Search among crystals that contain germanium for a crystal with a prescribed density

The question addressed was which of 10 crystals that contain germanium attains a density of 6.046 g/cm³, within 0.200 g/cm³. The density was calculated successively for single candidates, using WC with SIESTA. The table below gives the previously known mean atomic mass of each candidate.

\begin{tabular}{lrr}
\hline
candidate & structure & mean atomic mass (u) \\
\hline
Ti3TaSi2Ge2 & Pmmm & 65.75 \\
ZrGe2N4 & R3m & 41.79 \\
TiGe2O6 & C2 & 32.12 \\
TiVGe2 & Pmm2 & 61.02 \\
NiPd5Ge3 & Amm2 & 89.85 \\
Si2GeO6 & C222 & 24.98 \\
GeSe2 & P3\_121 & 76.86 \\
Ge3Sn & Fm-3m & 84.15 \\
ZrHf2GeO8 & Pmm2 & 54.07 \\
GeO2 & P3\_221 & 34.88 \\
\hline
\end{tabular}

Earlier results for crystals that contain germanium show that those with a higher mean atomic mass mostly have a higher density. This is used to guide the choice of candidates.

The first candidate was Ti3TaSi2Ge2, for which a density of 7.106 g/cm³ was obtained. A result above the target was obtained, so ZrHf2GeO8 was selected, having a lower mean atomic mass of 54.07 u. The calculation gave 8.276 g/cm³. Against expectation, the value for ZrHf2GeO8 lies further from the target. Evidently the mean atomic mass does not determine the outcome alone. The search was continued. Since the last result was too high, a candidate with a lower mean atomic mass was taken. For GeO2 (34.88 u), 4.412 g/cm³ was obtained. A linear estimate from the last two results placed the target at a mean atomic mass of about 43.00 u. The nearest candidate left was ZrGe2N4 (41.79 u), which gave 5.979 g/cm³. This crystal meets the tolerance and is recorded as the result of the search, which required four runs.